Which of 8 sheets that contain germanium has an in-plane Young's modulus of 84.45 N/m, within 3.00 N/m? In-plane Young's modulus is calculated for one candidate at a time with r2SCAN in VASP 6.6.1. Table: mean nearest-neighbour distance per candidate, from earlier calculations.

```
candidate    mean nearest-neighbour distance (Å)
GeBi2Te2Se2                                2.913
In2Ge2S5                                   2.613
Sc2GeTe2Se2                                2.737
GeSb2Te4                                   2.990
Ge2Sb2S5                                   2.678
GeI2                                       3.015
Sc2Ge2S5                                   2.597
Ge2Bi2S5                                   2.719
```

Earlier results for sheets that contain germanium show that those with a larger mean nearest-neighbour distance mostly have a lower in-plane Young's modulus. This guides the choice of candidates.

Candidate 1: Sc2Ge2S5, result 161.12 N/m. The value is too high. GeBi2Te2Se2, whose mean nearest-neighbour distance is larger at 2.913 Å, is calculated next and gives 75.73 N/m. Too low. Next candidate with a smaller mean nearest-neighbour distance: Sc2GeTe2Se2 (2.737 Å), result 95.48 N/m. The search ended without a match. Based on the results so far and the rule that guided the search, the wanted crystal should have a mean nearest-neighbour distance between 2.737 Å and 2.913 Å. None of the untried candidates lies in that range. The closest result was that of GeBi2Te2Se2, at 75.73 N/m.